Looking among crystals that contain oxygen for one with a given density

Here the task is to pick, out of 9 crystals that contain oxygen, one whose density is 6.28 g/cm³, within 0.10 g/cm³. Each candidate is run separately with LDA in SIESTA 5.4.2.

Below is the mean atomic mass of each candidate, which is known in advance.

| candidate | structure | mean atomic mass (u) |
|---|---|---|
| TiWO5 | I4mm | 45 |
| BiClO | P4/nmm | 87 |
| Li8NbO6 | R-3 | 16 |
| SiGeSn2O8 | I-4m2 | 39 |
| GaO | Immm | 43 |
| AlCuO2 | R-3m | 31 |
| HfSiO4 | Ima2 | 45 |
| BaCaZr2O6 | I-42m | 46 |
| W2MoO9 | P4/mmm | 51 |

Earlier results for crystals that contain oxygen show that those with a higher mean atomic mass mostly have a higher density, which helps guide the choice.

The first candidate is GaO, and its density comes out as 5.38 g/cm³. Since the result is below the target, I picked W2MoO9, with a higher mean atomic mass of 51 u, and got 6.25 g/cm³. This one is within tolerance: W2MoO9 at 6.25 g/cm³. That makes two runs in all.